### The pressure at which BaCaHf2O6 (P4/mmm) reaches a chosen volume per atom

The task is to find the pressure at which BaCaHf2O6 (P4/mmm) has a volume per atom of 13.42 Å³, to within 0.03 Å³. The volume per atom is calculated with PET-OMAD-S in UPET. Calculations can only be carried out at the following settings: 0, 3, 6 and 9 GPa.

Starting at 0 GPa, we obtain 13.86 Å³. It is known that pressure lowers the volume per atom. Since the value so far is too high, this points the search toward 6 GPa, and that setting gives 13.40 Å³. Since this value lies within the tolerance, no further run is needed.